### Al2GaInN4 (Cm): setting the minimum direct gap by strain along [001] under uniaxial stress

Calculations in CP2K 2026.2 with PBE+D4 are used here. They should find the strain along [001] under uniaxial stress at which Al2GaInN4 (Cm) reaches a minimum direct gap of 1.60 eV, within 0.01 eV. Only a limited set of settings is available. It consists of 0, +1.5, +3 and +4.5 %.

We start at +4.5 %. The result is 1.41 eV. The first run used the setting at one end of the range. Its result was too low. Only settings on one side remain, so +1.5 % comes next. It gives 1.60 eV. The search ends at +1.5 %. Its value of 1.60 eV lies within the tolerance. Total: two runs.